The question considered here is the biaxial strain in the (110) plane at which Cs3Sb (Fm-3m) attains a volume per atom of 52.84 Å³, with a tolerance of 0.09 Å³. Calculations with PBE, carried out in VASP, are used to answer it. Calculations are available only at 0, +0.8, +1.6 and +2.4 %.

The search begins at 0 %, where the result is 51.07 Å³. Because stretching a crystal usually gives it more volume, a value that is too low points to +0.8 % as the next setting. This run gives 51.66 Å³.

The last two results, joined by a straight line, point to about +2.40 %. The nearest available setting is used, at +2.4 %, and gives 52.82 Å³. The value is thus close enough to the target of 52.84 Å³, and the search concludes.